A crystal with a minimum direct gap of 1.522 eV, to within 0.050 eV, is to be found among 12 crystals of space group R3m. Each candidate is calculated in turn with LDA in CP2K.

The following table lists the candidates together with their mean nearest-neighbour distance, taken from earlier calculations.

| candidate | mean nearest-neighbour distance (Å) |
|---|---|
| MgPbSeS | 2.7447 |
| Zn4PbTe4Se | 2.5962 |
| ZnPbTeSe | 2.5974 |
| ScBi2SbTe6 | 2.9905 |
| AlIn3Sb3P | 2.5685 |
| Si3Ge | 2.3415 |
| Al2Ga3As5 | 2.4343 |
| GaS | 2.3142 |
| Sb2Te2S | 2.8949 |
| In2SeS | 2.5671 |
| SnPbSeC | 2.3872 |
| MgZnO2 | 1.9565 |

A trend known from earlier results for crystals of space group R3m was used: a larger mean nearest-neighbour distance mostly goes with a smaller minimum direct gap.

The calculation for the first candidate, ScBi2SbTe6, yields 0.435 eV.

A crystal with a smaller mean nearest-neighbour distance is required, as the last value is too low. Si3Ge, whose mean nearest-neighbour distance is 2.3415 Å, yields 1.242 eV.

Since the value is too low, a candidate with a smaller mean nearest-neighbour distance is chosen. GaS (2.3142 Å) gives 1.511 eV.

The target of 1.522 eV is matched within the tolerance by this crystal, and the search was closed after three runs.